The density of states near the Fermi level of 13 films that contain cobalt is calculated one by one with PBEsol in VASP until one comes within 0.020 states/eV per atom of 1.100 states/eV per atom. For each candidate, the mean nearest-neighbour distance is already known from earlier calculations and is given below.

```
candidate,crystal structure,film,mean nearest-neighbour distance (Å)
CoP(001),Pnma,10.9 Å,2.177
Al2CoIr(110),Heusler,8.3 Å,2.481
Co5W4Si6(110),–,"9 Å, W at the surface",2.305
CoSn(10-10),P6/mmm,12.1 Å,2.514
Fe2CoNi(110),Pmmm,8.1 Å,2.435
Fe2Co5(110),–,"9 Å, Fe at the surface",2.405
FeCoB2(100),Pmn2_1,4.5 Å,1.932
TiAl2CoNi2(010),Amm2,4.0 Å,2.273
CoPt(11-20),WC type,6.7 Å,2.463
MnCoNiPd(110),Pmm2,6.3 Å,2.442
CoNiSi(100),Pnma,7.4 Å,2.272
CoNiSiGe(001),P2_1/m,5.8 Å,2.279
CoNiB2(110),Amm2,6.2 Å,1.913
```

Earlier results for films that contain cobalt show that those with a larger mean nearest-neighbour distance mostly have a higher density of states near the Fermi level. This guides the choice of the next candidate.

The search starts with Fe2Co5(110), which gives a density of states near the Fermi level of 1.067 states/eV per atom. This is too low, so a crystal with a larger mean nearest-neighbour distance is next: Fe2CoNi(110), whose mean nearest-neighbour distance is 2.435 Å. It gives 1.090 states/eV per atom. With this, the search has found the crystal it was looking for after two runs.